The aim here is to find the pressure at which MgPbTeSe (P3m1) has a minimum direct gap of 0.856 eV, to within 0.020 eV, using WC in GPAW 26.7.0. The calculations are limited to a fixed set of settings, namely 0, 1.5, 3 and 4.5 GPa.

We start at 0 GPa, which gives 1.342 eV. With the first run already at an end of the range and its value too high, there was just one direction left to go. Moving that way to 3 GPa gave 1.001 eV. A linear estimate from the last two results puts the target near 4.3 GPa. We therefore run at 4.5 GPa, the closest available setting, and obtain 0.862 eV. This is close enough to the target of 0.856 eV, within the tolerance, and the search ends after three runs.